The longitudinal speed of sound across crystals of space group P-4m2: locating a target value

Objective: one of 13 crystals of space group P-4m2 with a longitudinal speed of sound of 5.36 km/s, to within 0.20 km/s. Method: PET-OMat-S in UPET, one candidate per run.

For each candidate, the mean nearest-neighbour distance is available from earlier calculations and is given in the table below.

| candidate | mean nearest-neighbour distance (Å) |
|---|---|
| LaGdPt2Bi2 | 2.9651 |
| MgZnTe2 | 2.7249 |
| Al3CuAs2Te2 | 2.5254 |
| AlBAs2 | 2.2390 |
| Hf2TiVMo8 | 2.7843 |
| GaAlSb2 | 2.6947 |
| GeSn3O8 | 2.0097 |
| GaAlAs2 | 2.4841 |
| Li12WMoN8 | 1.9759 |
| Hf2CoNi3Si4 | 2.3834 |
| GaAlP2 | 2.3833 |
| GaAlN2 | 1.9223 |
| GeC3 | 1.7310 |

The selection is guided by earlier results for crystals of space group P-4m2: in these, the longitudinal speed of sound mostly falls as the mean nearest-neighbour distance rises.

The first calculation, for Al3CuAs2Te2, yields 4.73 km/s.

The result is too low. Next is a crystal with a smaller mean nearest-neighbour distance: Hf2CoNi3Si4, with 2.3834 Å. It gives 5.63 km/s.

This is above the target, so the next candidate has a larger mean nearest-neighbour distance: GaAlAs2, with a mean nearest-neighbour distance of 2.4841 Å. It gives 5.18 km/s.

The crystal therefore matches the target of 5.36 km/s within tolerance, after three runs.